**Selection among single layers that contain sulfur by minimum direct gap**

Which of 14 single layers that contain sulfur has a minimum direct gap of 1.136 eV, within 0.050 eV? The minimum direct gap is calculated with r2SCAN in GPAW 26.7.0, one candidate at a time. Earlier calculations have already determined the mean nearest-neighbour distance of each candidate. These values are listed here.

| candidate | mean nearest-neighbour distance (Å) |
|---|---|
| ZnSnS2 | 2.421 |
| Pt2SnTe3SeS2 | 2.527 |
| Sc2Pb2S5 | 2.712 |
| InGeBiS4 | 2.613 |
| PtSnSe3S | 2.498 |
| TaReSe2S2 | 2.441 |
| TiSn3S8 | 2.519 |
| W2SeS3 | 2.427 |
| Sc2Sn2S5 | 2.685 |
| Sc2Ge2S5 | 2.594 |
| Ge2Sb2S5 | 2.675 |
| Zr2Se3S3 | 2.438 |
| Al6Te3SeS2 | 2.456 |
| PtS2 | 2.389 |

For single layers that contain sulfur, earlier results suggest that a larger mean nearest-neighbour distance usually comes with a smaller minimum direct gap, so the choice follows that trend.

The first candidate is Ge2Sb2S5. Its minimum direct gap comes out as 0.817 eV.

Since the value falls short of the target, we turn to a crystal with a smaller mean nearest-neighbour distance, Sc2Ge2S5 (2.594 Å). Its result is 1.169 eV.

This crystal is the one sought, and the search ends.